There are 11 crystals of space group R3 to choose from. We want one with a degree of spin polarisation near the Fermi level of 20.7 %, give or take 3.0 %. Each candidate is calculated in turn with PBEsol in GPAW 26.7.0. Past calculations have worked out the volume per atom for each of these crystals. The table below collects them.

| candidate | volume per atom (Å³) |
|---|---|
| Al2RuBiO6 | 10.5 |
| Fe3RuSn4 | 16.0 |
| Cr3FeSi4 | 11.6 |
| Fe3SO6 | 11.7 |
| TiFe3O6 | 9.8 |
| FeNiBi2O6 | 11.4 |
| TiAl2BiO6 | 10.4 |
| NbV2MoS6 | 16.1 |
| MnCo3Si3Pb | 12.6 |
| NbCr2AlTe6 | 23.7 |
| NbCr2AlS6 | 17.0 |

For crystals of space group R3, earlier results point one way. When the volume per atom is larger, the degree of spin polarisation near the Fermi level is mostly lower. That helps decide which candidate to try.

1. We start with Fe3RuSn4. The result is 67.5 %.
2. The result is above the target. We turn to a crystal with a larger volume per atom: NbCr2AlTe6, at 23.7 Å³. Its result is 20.5 %.

So the search has found its crystal. It took two runs.